### A screen of crystals that contain lanthanum for a chosen band gap

Which of 10 crystals that contain lanthanum has a band gap of 3.17 eV, within 0.10 eV? The band gap is calculated for one candidate at a time with LDA in FLEUR. The crystal structures had been relaxed with PBEsol before these calculations.

The following table gives the mean atomic mass, which is known for all candidates.

```
candidate,mean atomic mass (u)
La4N3F3 (P2/m),65.47
NaLaTi2O6 (Fm-3m),35.36
LaRu3SiGe (P6/mmm),90.47
LaYSc2O6 (I-42m),41.37
LaTi2S4I (P4/mmm),61.22
LaAl2BiO6 (R32),49.78
LaInRh2Sb (I4mm),116.26
LaCo3Ni2 (Cmmm),72.18
SrLaInO4 (I4mm),57.91
LaTiAlPbO6 (F-43m),51.70
```

In crystals that contain lanthanum, as earlier results show, those with a higher mean atomic mass mostly have a smaller band gap. The search is directed accordingly.

The first candidate is LaInRh2Sb, with a band gap of 0.00 eV.

The result lies below the target. Moving to a lower mean atomic mass, we calculate SrLaInO4 (mean atomic mass 57.91 u) and find 2.81 eV.

A straight line through the last two results puts the target at a mean atomic mass of about 50.43 u. Of the crystals left, LaAl2BiO6 comes nearest, with 49.78 u, and gives 2.69 eV.

The calculation for LaAl2BiO6 does not follow the rule of thumb, since the result moves away from the target. Other factors besides the mean atomic mass matter, so we continue. Since the result is too low, the next candidate should have a lower mean atomic mass. We choose LaYSc2O6, with 41.37 u, and obtain 3.23 eV.

LaYSc2O6 meets the target with 3.23 eV, after four runs.